The question addressed is which strain along [0001] under uniaxial stress gives ZnTe (P6_3mc) a band gap of 1.248 eV to within 0.005 eV. The answer comes from a series of PBEsol calculations in Quantum ESPRESSO. Calculations are limited to a fixed set of settings, namely -1, -0.5, 0, +0.5 and +1 %.

The search begins at 0 %, where the calculation gives 1.308 eV. The value lies above the target. Since one run alone does not reveal the direction, a second run is made at -0.5 %, which gives 1.337 eV. The linear estimate from the last two runs is about +1.03 %. Taking the nearest available setting, +1 %, the calculation gives 1.246 eV. Since the result falls inside the tolerance, the search is complete after three runs.